### The strain along [1-100] under uniaxial stress at which MoAsF (R3m) reaches a target minimum direct gap

Which strain along [1-100] under uniaxial stress gives MoAsF (R3m) a minimum direct gap of 1.784 eV, within 0.005 eV? We address this with G0W0@PBE calculations in VASP 6.6.1. The geometries come from an earlier relaxation with PBE+D3(BJ). Calculations are available only at 0, +0.75, +1.5 and +2.25 %.

At +1.5 %, the first calculation yields 1.838 eV.

This value is too high. One run does not show the direction, so we try 0 %. It gives 1.891 eV.

The last step went the wrong way. We move to the other side, to +2.25 %. It gives 1.786 eV.

The target, 1.784 eV, is thus met within the tolerance. In total the search took three runs.